Calculations with PBEsol in VASP 6.6.1 are used to find the pressure at which AlCo (CsCl type) has a density of 6.453 g/cm³, to within 0.020 g/cm³. The choice is limited to 0, 3, 6 and 12 GPa, because runs were possible only at these settings.

The first run, at 6 GPa, gives 6.532 g/cm³. Up to this point the value was too high. It is known that pressure raises the density, so the search moved to 3 GPa and obtained 6.440 g/cm³. The difference from the target is within the tolerance, and the search was complete after two runs.